## Density of CdTe (zinc blende) as a function of share of Cd replaced by Hg

This entry determines the share of Cd replaced by Hg at which CdTe (zinc blende) attains a density of 7.134 g/cm³, within a tolerance of 0.100 g/cm³. The calculations use LDA and were run in VASP 6.6.1. Calculations can be performed only at the following settings: 0, 25, 50, 75 and 100 %.

The first run, at 0 %, gives 6.018 g/cm³.

The next run uses 50 % and gives 7.065 g/cm³. It was chosen because the first run, at a setting at one end of the range, had given a value that was too low, which left only settings on one side. The deviation from the target is within the tolerance, and the search ends here.